At which pressure does the minimum direct gap of TiSi2GeO8 (P-1) reach 3.971 eV, within 0.007 eV? G0W0@PBEsol calculations in VASP answer this. The crystal structures were relaxed beforehand with r2SCAN. The entries for this crystal cover 0, 4, 8, 12 and 16 GPa and no other settings.

First run: 0 GPa, giving 3.936 eV. A value below the target at the end of the range leaves only one direction open. The run with 8 GPa comes next and gives 4.009 eV. A linear estimate through the last two points gives about 3.8 GPa, so the next run is at 4 GPa. It yields 3.974 eV. This satisfies the tolerance. No more settings are tried.